Among 12 crystals that contain tungsten, which one has a formation energy of -2.59 eV/atom, within 0.10 eV/atom? To answer this, we calculate the formation energy with PBEsol in SIESTA, one candidate after another. The table below gives the mean nearest-neighbour distance of each candidate, taken from earlier calculations.

| candidate | structure | mean nearest-neighbour distance (Å) |
|---|---|---|
| NbWO5 | I4mm | 1.87 |
| Zr4TaNbW2C8 | P-1 | 2.23 |
| RuWSi2 | Heusler | 2.58 |
| VWO4 | P2/c | 1.93 |
| W3MoO12 | Amm2 | 1.83 |
| Ti3WO8 | Cm | 1.92 |
| Ba2NiWS6 | Fm-3m | 2.54 |
| CrWN2 | P3m1 | 2.08 |
| TaCr2WP4 | Amm2 | 2.37 |
| Hf2WSiO8 | R3m | 1.78 |
| TiAl4W | Fdd2 | 2.64 |
| WSe3 | P-1 | 2.41 |

Among crystals that contain tungsten, a larger mean nearest-neighbour distance mostly goes with a higher formation energy. We use this to guide the search.

We begin with CrWN2. The result is -0.77 eV/atom. This is too high. The next candidate should have a smaller mean nearest-neighbour distance. We take Hf2WSiO8, with a mean nearest-neighbour distance of 1.78 Å. It gives -2.57 eV/atom. The result matches the target of -2.59 eV/atom. This crystal is the one sought.